Of 13 crystals that contain iodine, which reaches an effective electron mass of 0.281 mₑ, within 0.010 mₑ? Calculations with LDA in GPAW answer this, one candidate at a time. Structures were relaxed beforehand with rev-vdW-DF2. Earlier calculations provide the minimum direct gap listed below for each candidate.

```json
[
  {"candidate": "Ge2IN (Pmn2_1)", "minimum direct gap (eV)": 0.95},
  {"candidate": "BiIO (P4/nmm)", "minimum direct gap (eV)": 1.69},
  {"candidate": "Tl2ICl (Amm2)", "minimum direct gap (eV)": 1.53},
  {"candidate": "Ge2SbS2I3 (Cmcm)", "minimum direct gap (eV)": 0.60},
  {"candidate": "Sn2SbS2I3 (Cmc2_1)", "minimum direct gap (eV)": 0.51},
  {"candidate": "In2ICl (Amm2)", "minimum direct gap (eV)": 1.19},
  {"candidate": "SnPbI4 (P2/m)", "minimum direct gap (eV)": 1.77},
  {"candidate": "SnPbI2Br2 (Pm)", "minimum direct gap (eV)": 1.68},
  {"candidate": "GeSnPI (Pmn2_1)", "minimum direct gap (eV)": 0.93},
  {"candidate": "Ge2SbSe2I3 (Cmcm)", "minimum direct gap (eV)": 0.82},
  {"candidate": "PbI2 (Cmce)", "minimum direct gap (eV)": 2.09},
  {"candidate": "CdSnI3Br (Cm)", "minimum direct gap (eV)": 2.11},
  {"candidate": "SnPb2I6 (P3m1)", "minimum direct gap (eV)": 1.84}
]
```

Among crystals that contain iodine, those with a larger minimum direct gap have mostly had a larger effective electron mass in earlier results, and the search uses this.

The first candidate is Ge2SbS2I3, with an effective electron mass of 0.209 mₑ. The value lies below the target, so Ge2IN is chosen for its larger minimum direct gap, 0.95 eV. It yields 0.325 mₑ. The last two results, joined by a straight line, suggest a minimum direct gap of about 0.82 eV. The nearest candidate still available is Ge2SbSe2I3 at 0.82 eV. It gives 0.275 mₑ. This meets the target within the tolerance, so the search ends here with this crystal.